# Selection among crystals of four elements by effective electron mass

From a set of 12 crystals of four elements, a crystal with an effective electron mass of 1.00 mₑ is sought, with a tolerance of 0.05 mₑ. The effective electron mass is computed for one candidate at a time using optB88-vdW in SIESTA. The geometries were taken from an earlier relaxation carried out with PBE+D3(BJ). Earlier calculations provide the minimum direct gap for every candidate, as summarised in the following table.

```
candidate   structure  minimum direct gap (eV)
LaNbN2Cl2         R3m                    1.844
BiSbTeSe2         R3m                    0.396
MgAl2SiO6       P-3m1                    1.370
Al2CdSiO6       P-3m1                    0.385
BiSbTe2S          R3m                    0.545
W3MoSe2S6          Cm                    1.448
GaInSeS         P-6m2                    0.549
NbAlAs2Br2         Pm                    0.645
Al2AsPO8         P222                    3.607
Cu2WSe2S2        Cmm2                    1.505
Al4TeSeS2        P3m1                    1.374
Li2NbPS6           R3                    0.866
```

Previous calculations on crystals of four elements show a tendency for the effective electron mass to be larger when the minimum direct gap is larger. This tendency informs the choice of the next candidate.

1. LaNbN2Cl2 is taken as the first candidate. The calculated effective electron mass is 1.64 mₑ.
2. This is too high, so a crystal with a smaller minimum direct gap is chosen next: GaInSeS, with a minimum direct gap of 0.549 eV. It gives 0.12 mₑ.
3. The straight line through the two latest results reaches the target at a minimum direct gap near 1.299 eV. MgAl2SiO6, whose minimum direct gap of 1.370 eV is the closest among those left, gives 0.48 mₑ.
4. As the result is too low, a candidate with a larger minimum direct gap is taken next. For Cu2WSe2S2 (1.505 eV), the calculation gives 1.01 mₑ.

With this result the search is complete after four runs. The crystal matches 1.00 mₑ within the tolerance.